**Tuning the volume per atom of Na2Sb2TeSe3 (Pm) by biaxial strain in the (001) plane**

We look for the biaxial strain in the (001) plane that brings the volume per atom of Na2Sb2TeSe3 (Pm) to 27.4 Å³, to within 0.1 Å³, with PET-OMat-S calculations run in UPET. Runs can be done only at -3, -2, -1 and 0 %.

The first run, at -1 %, gives 27.7 Å³.

So far the result is too high, and stretching a crystal usually gives it more volume. The search therefore moves to -3 % and obtains 27.1 Å³.

The linear estimate from the last two runs is about -2.0 %, so the next run is at -2 %, the closest available setting: 27.4 Å³.

That meets the target 27.4 Å³ within the tolerance. Search complete after three runs.

For reference, the following table collects the runs described above in the order in which they were made.

```
strain (%)  volume per atom (Å³)
-1                          27.7
-3                          27.1
-2                          27.4
```